### Strain along [100] under uniaxial stress as a control parameter for the band gap of Ge7SnSe8 (Cm)

The question addressed here is the strain along [100] under uniaxial stress needed for the band gap of Ge7SnSe8 (Cm) to reach 0.684 eV within 0.010 eV. It is answered by rev-vdW-DF2 calculations run in VASP 6.6.1. Calculations are available only at -1, 0, +1 and +2 %.

The first run, at 0 %, gives 0.657 eV. This is too low, and a single run does not show which direction raises it, so a second run is made at +1 %. It gives 0.717 eV. The neighbouring settings 0 % and +1 % give results on either side of 0.684 eV, both outside the tolerance. No setting in the search satisfies it. The best available is 0 %, with 0.657 eV, while a linear estimate puts the target at about +0.5 %.